We search 9 crystals that contain selenium for an effective electron mass of 0.110 mₑ, within 0.010 mₑ, calculating one candidate at a time with revPBE+D3(BJ) in SIESTA. Earlier calculations give the minimum direct gap of each candidate:

| candidate | structure | minimum direct gap (eV) |
|---|---|---|
| Ga3InSe4 | P3m1 | 0.563 |
| ZnCd2Te2Se | P3m1 | 0.701 |
| MgCd2Te2Se | P3m1 | 0.775 |
| CaMgTeSe | R3m | 2.327 |
| MgSe | rock salt | 2.894 |
| Ga8Te2Se3S3 | P3m1 | 0.410 |
| Mg3Se2S | I-4m2 | 3.043 |
| SrMgTeSe | R3m | 2.201 |
| Al8Te2Se3S3 | P3m1 | 1.349 |

Earlier results for crystals that contain selenium show that those with a larger minimum direct gap mostly have a larger effective electron mass. We use this to guide the choice. First we calculate ZnCd2Te2Se, which gives an effective electron mass of 0.085 mₑ. Too low. A larger minimum direct gap should help, so we try MgCd2Te2Se (0.775 eV) and get 0.106 mₑ. With this crystal the search is complete after two runs, since it is the one we are looking for.